## Search over biaxial strain in the (0001) plane for a target volume per atom of TaMo3Se3S5 (P3m1)

The aim was to find the biaxial strain in the (0001) plane at which the volume per atom of TaMo3Se3S5 (P3m1) reached 19.52 Å³, within 0.05 Å³. This was answered with r2SCAN+D3(BJ) calculations in VASP. Runs were possible only at the following settings: 0, +1, +2 and +3 %.

The run at 0 % came first and gave 19.21 Å³. With the value so far too low, the search moved to the side indicated by the physics, because stretching a crystal usually gives it more volume. The run at +2 % gave 19.84 Å³. The last two runs, joined by a straight line, met the target near +1.0 %. The next run used +1 %, as near as was available, and gave 19.52 Å³. The result fell within the tolerance, and no further runs were needed.